The question is at which pressure the minimum optical phonon frequency of Ni3Ge (Cu3Au type) reaches 176 cm⁻¹, within 1 cm⁻¹. Calculations with PBEsol in VASP answer it. No runs can be made at settings other than 0, 2, 4, 6 and 8 GPa.

At 0 GPa, the first run gives 172 cm⁻¹. The first run used a setting at one end of the range. Its result was too low. Only settings on one side now remain. The next run uses 2 GPa. It gives 176 cm⁻¹. The tolerance is met. The search concludes with two runs in total.